# Finding a target Fermi velocity among crystals of the CdI2 type

I want to find which of 12 crystals of the CdI2 type has a Fermi velocity of 4.87 ×10⁵ m/s, within 0.20 ×10⁵ m/s. I calculate the Fermi velocity for one candidate at a time with r2SCAN in VASP. All geometries come from an earlier relaxation with PBEsol. Candidates with their mean atomic mass, known in advance:

<table>
<tr><th>candidate</th><th>mean atomic mass (u)</th></tr>
<tr><td>CoNi2</td><td>58.8</td></tr>
<tr><td>Ta2C</td><td>124.6</td></tr>
<tr><td>CoIr2</td><td>147.8</td></tr>
<tr><td>Ni2Pt</td><td>104.2</td></tr>
<tr><td>WMo2</td><td>125.2</td></tr>
<tr><td>FeCo2</td><td>57.9</td></tr>
<tr><td>Nb2C</td><td>65.9</td></tr>
<tr><td>Al2Re</td><td>80.1</td></tr>
<tr><td>Co2Ni</td><td>58.9</td></tr>
<tr><td>Al2Mo</td><td>50.0</td></tr>
<tr><td>CoRu2</td><td>87.0</td></tr>
<tr><td>MnCo2</td><td>57.6</td></tr>
</table>

For crystals of the CdI2 type, earlier results suggest that when the mean atomic mass is higher, the Fermi velocity is mostly higher as well. That guides my next pick. First run: Nb2C, with a Fermi velocity of 3.08 ×10⁵ m/s. To bring the value up I chose Ni2Pt, whose mean atomic mass of 104.2 u is higher. Its result is 3.40 ×10⁵ m/s. That falls short, so I went to a higher mean atomic mass with WMo2 (125.2 u): 8.12 ×10⁵ m/s. The result is above the target, so I picked Ta2C, with a lower mean atomic mass of 124.6 u. Result: 5.00 ×10⁵ m/s. Close enough to 4.87 ×10⁵ m/s. This is the one.